Task: find the thickness of a film with (10-10) faces that gives Ta2N (P-31m) a density of states near the Fermi level of 0.504 states/eV per atom, within 0.010 states/eV per atom. The answer comes from PBEsol calculations done in Quantum ESPRESSO. The available settings are 4.6, 9.1, 13.7 and 18.2 Å, and no others can be run.

Starting at 13.7 Å, the calculation gives 0.567 states/eV per atom. That is too high. One run does not show which way to go, so a second run is made at 9.1 Å. It gives 0.675 states/eV per atom. The last step took the value further from the target. The next run is at 18.2 Å, on the other side, and gives 0.507 states/eV per atom. This result is close enough to the target, so no further run is needed.